Calculations with PBEsol in VASP are used to find the pressure that brings the band gap of LiLaMo2O8 (I-4) to 3.459 eV within 0.002 eV. Only the following settings can be evaluated: 0, 2, 4 and 8 GPa.

The starting point is 0 GPa. The result there is 3.466 eV. With the first run at the limit of the range giving too high a value, the remaining settings all lie on one side of it. Of these, 2 GPa is taken next. The result is 3.454 eV. No setting is found. The target of 3.459 eV falls between the results of 0 GPa and 2 GPa, which are adjacent settings, and neither is within the tolerance. The result for 2 GPa, 3.454 eV, is the closer of the two. Linear interpolation gives about 1.2 GPa as the setting that would meet the target.